**Tuning the minimum direct gap of ScInO3 (R3c) by adjusting the biaxial strain in the (10-10) plane**

This search looks for the biaxial strain in the (10-10) plane that brings the minimum direct gap of ScInO3 (R3c) to 3.010 eV, with a tolerance of 0.007 eV, using TPSS calculations run in VASP. The crystal structures used here had been relaxed beforehand with PBEsol. The available settings for this search are -1.5, -0.75, 0, +0.75 and +1.5 %, so the answer has to be taken from these alone.

Starting at −1.5 %, we obtain 3.057 eV. With the first run at the extreme setting and its value too high, there is no room to move outward. The search proceeds with −0.75 % and obtains 3.030 eV.

Based on a linear estimate through the last two runs, the target should lie at about −0.19 %. At 0 %, the nearest available setting, the result is 2.995 eV. Since the settings −0.75 % and 0 % are neighbours and their results bracket the target of 3.010 eV without either falling within the tolerance, no available setting satisfies the requirement. The closest is 0 %, which gives 2.995 eV. A straight-line estimate puts the target at about −0.32 %.